Target: a maximum zone-centre phonon frequency without LO shift of 225.33 cm⁻¹, within 20.00 cm⁻¹. Candidates: 10 crystals that contain tantalum. Method: SevenNet-0 in SevenNet 0.13.0, one calculation at a time.

Each candidate has a known mean nearest-neighbour distance from earlier work. The values are these:

```
candidate	mean nearest-neighbour distance (Å)
TaNbCo4 (P-6m2)	2.504
TiTa5C6 (C2/m)	2.213
TaNbAl2Se8 (C2/m)	2.524
TaGe (zinc blende)	2.513
Ta5RuW4 (P4/mmm)	2.795
TaWMoAs3 (P3m1)	2.578
HfTaSiO6 (Imm2)	1.983
TaNbN2 (P-6m2)	2.233
Mg4Ta2Se9 (P-3c1)	2.589
Ti2Ta2Co5Ni (P4/mmm)	2.518
```

Among crystals that contain tantalum, earlier results link the two properties. When the mean nearest-neighbour distance is larger, the maximum zone-centre phonon frequency without LO shift is mostly lower. The choice follows this.

TaNbAl2Se8 is calculated first. It gives 365.71 cm⁻¹.

Too high. Next comes a crystal with a larger mean nearest-neighbour distance, Mg4Ta2Se9 (2.589 Å). Result: 234.46 cm⁻¹.

That is close enough to 225.33 cm⁻¹. This crystal is the answer.